## Screening crystals that contain tantalum by formation energy

Which of 12 crystals that contain tantalum has a formation energy of -0.77 eV/atom, within 0.10 eV/atom? We calculate the formation energy for one candidate at a time, with WC in SIESTA.

The table gives the known mean atomic mass of each candidate.

| candidate | structure | mean atomic mass (u) |
|---|---|---|
| K2TaNbSe6 | P4/mmm | 82.6 |
| TaNb3In2Ge4Sb2 | I4mm | 101.9 |
| TaAlO4 | Pbcn | 45.3 |
| TaReB | Fmmm | 126.0 |
| Li2TaSe2 | P-4m2 | 70.6 |
| TaTlF8 | Amm2 | 53.7 |
| Ba2LaTaO6 | C2/m | 69.1 |
| Ta6C5 | C2/m | 104.2 |
| Ta3NbO10 | Amm2 | 56.8 |
| TaPO5 | P4/nmm | 41.7 |
| Li2TaNbO6 | R3 | 38.4 |
| TaO2 | I4_1/amd | 71.0 |

The choice follows a trend from earlier results for crystals that contain tantalum: a higher mean atomic mass mostly comes with a higher formation energy. The search begins with TaAlO4, at a formation energy of -3.08 eV/atom. This is too low. So we pick a crystal with a higher mean atomic mass: TaNb3In2Ge4Sb2, with 101.9 u. It gives -0.15 eV/atom. We draw a straight line through the last two points. It predicts the target near a mean atomic mass of 89.9 u. The closest remaining candidate is K2TaNbSe6 (82.6 u). Its result is -0.83 eV/atom. That matches the target of -0.77 eV/atom, and we stop here after three runs.